The search concerns LuSc2AlO6 (P-6m2) and asks which pressure brings its mean nearest-neighbour distance to 2.006 Å, within 0.001 Å. The answer is obtained from r2SCAN calculations in VASP 6.6.1. Calculations are available only at 0, 1.5, 3 and 6 GPa.

The first run, at 0 GPa, gives 2.011 Å. Because pressure usually brings the atoms closer together, a value that is too high points to 3 GPa as the next setting. This run gives 2.001 Å. On a linear estimate from the last two points, the target would be met at about 1.5 GPa. A run at 1.5 GPa, the nearest setting available, gives 2.006 Å. The value is thus close enough to the target of 2.006 Å, and the search concludes.